Among 10 crystals with the spinel structure that contain oxygen, we looked for one with a band gap of 4.7 eV, within 0.1 eV. The band gap was calculated with r2SCAN in GPAW, candidate by candidate. A prior relaxation with PBEsol supplied the crystal structures.

The mean atomic mass did not need calculating. It was known for all candidates, as follows.

| candidate | mean atomic mass (u) |
|---|---|
| ZnAl2O4 | 26.2 |
| Na2MoO4 | 29.4 |
| CdAl2O4 | 32.9 |
| ZnGa2O4 | 38.4 |
| MgIn2O4 | 45.4 |
| ZnIn2O4 | 51.3 |
| MgGa2O4 | 32.5 |
| CuRh2O4 | 47.6 |
| K2MoO4 | 34.0 |
| MgRh2O4 | 42.0 |

Among crystals with the spinel structure that contain oxygen, a higher mean atomic mass had mostly gone with a smaller band gap in earlier results. We used this to choose.

A first calculation on ZnIn2O4 gave a band gap of 1.9 eV. This was too low. We picked ZnGa2O4, with a lower mean atomic mass of 38.4 u. The result was 3.2 eV. The value fell short, so we moved to a lower mean atomic mass. Na2MoO4, at 29.4 u, gave 4.8 eV. This was the crystal we were looking for. The search stopped.